Among 11 crystals that contain zinc, we want one whose effective electron mass is 0.43 mₑ, within 0.01 mₑ. The effective electron mass is calculated for each candidate in turn, with PBE in VASP 6.6.1. The band gap for each candidate is already known from earlier calculations:

```
candidate,band gap (eV)
ZnSnSeS (P3m1),0.7
Zn4Te2SeS (Pm),0.4
ZnF2 (rutile),3.5
Mg3ZnSi2Ge2N8 (P1),3.0
Li2Zn2AsP (P-4m2),1.0
Zn5CdSeS5 (P3m1),1.2
Mg9Zn2CdO12 (C2/m),2.8
Li2ZnSnSe4 (I-4),1.5
Mg3ZnO4 (R-3m),3.1
Li2ZnSiGeO6 (P2),3.4
ZnHgSiSe4 (I-4),1.2
```

Within crystals that contain zinc, the effective electron mass is mostly larger when the band gap is larger, based on earlier results. We lean on that here. Starting with ZnSnSeS, we get an effective electron mass of 0.41 mₑ. That is too low, so we move to a crystal with a larger band gap: Li2Zn2AsP, at 1.0 eV. It gives 0.10 mₑ. That went the wrong way. Li2Zn2AsP does not follow the rule of thumb, which tells us band gap is not all that counts. On with the search. Since the value is too low, we try ZnF2, which has a larger band gap of 3.5 eV. Result: 0.43 mₑ. That matches the target of 0.43 mₑ, and the search ends with this crystal.